## Finding the pressure that sets the net spin moment per atom of TaVSe5 (I4mm)

This search looks for the pressure at which the net spin moment per atom of TaVSe5 (I4mm) comes to 0.07 μB, within 0.01 μB. Each run uses TPSS in VASP. These calculations start from structures relaxed with a different method, PBE. Only the values 0, 1.5, 3 and 6 GPa can be sampled in the calculations.

A first run at 1.5 GPa yields 0.13 μB.

The value is too high. With one run, the direction is not yet known. A second run at 6 GPa gives 0.00 μB.

A straight line through the last two runs reaches the target at about 3.6 GPa. The nearest available setting is 3 GPa, which gives 0.07 μB.

This result lies close enough to the target of 0.07 μB. The search stops after three runs.